### Finding the biaxial strain in the (0001) plane that gives GeTe (R3m) a chosen in-plane stress

Our task is to find the biaxial strain in the (0001) plane at which GeTe (R3m) has an in-plane stress of -1.130 GPa, within 0.200 GPa. Calculations with PBE, run in GPAW, will answer it. We can carry out runs at -2.4, -1.2, +1.2 and +2.4 % and at no other settings.

The search opens with a run at -2.4 %, which gives -2.259 GPa.
So far the value is too low. Physics gives a clear hint here: more stretching needs more tensile stress. Following that hint, we move to +1.2 % and obtain 1.032 GPa.
Drawing a straight line through the last two results, we expect the target at roughly -1.2 %. We run at -1.2 %, the closest available setting, and obtain -1.097 GPa.
This meets the tolerance, and no further runs are needed.